To find a crystal among 16 crystals of space group R3m with a maximum zone-centre phonon frequency without LO shift of 258.5 cm⁻¹ (within 20.0 cm⁻¹), I calculated candidates one at a time using PET-OMat-S in UPET 0.3.1. From earlier calculations, the mean nearest-neighbour distance of each candidate is already known:

| candidate | mean nearest-neighbour distance (Å) |
|---|---|
| AuSnTeSe | 2.8877 |
| InBSbN | 1.9006 |
| Hf3VWC5 | 2.2219 |
| MgBe3SeS3 | 2.1793 |
| AlCu3Pt | 2.5747 |
| Co2Ni3Cu2 | 2.4776 |
| Mn2TeS | 2.4990 |
| LiSbTe2 | 2.8309 |
| Zr2Hf2N3 | 2.2639 |
| ZrTiNb2N4 | 2.1994 |
| TaVC2 | 2.0029 |
| Al3Ga2Sb4P | 2.5932 |
| Mg5Se2S3 | 2.4903 |
| Al4GaSb2As3 | 2.5249 |
| NbSiC2 | 1.9694 |
| CdCuSe2 | 2.4814 |

To pick the next candidate, it helps that earlier results for crystals of space group R3m show the maximum zone-centre phonon frequency without LO shift mostly falling as the mean nearest-neighbour distance rises: a larger mean nearest-neighbour distance tends to mean a lower maximum zone-centre phonon frequency without LO shift. A first run on TaVC2 yields 630.0 cm⁻¹. With the last result too high, Al4GaSb2As3 follows (mean nearest-neighbour distance 2.5249 Å, which is larger), and it gives 356.6 cm⁻¹. Since the result is above the target, I picked AlCu3Pt, with a larger mean nearest-neighbour distance of 2.5747 Å, and got 323.3 cm⁻¹. To bring the value down, Al3Ga2Sb4P is next, as its mean nearest-neighbour distance is larger (2.5932 Å). The result is 408.4 cm⁻¹. Against expectation, Al3Ga2Sb4P lands further from the target, which shows that mean nearest-neighbour distance isn't the only factor. To bring the value down, LiSbTe2 is next, as its mean nearest-neighbour distance is larger (2.8309 Å). The result is 245.5 cm⁻¹. With that, the search is over, since this crystal meets the target within tolerance.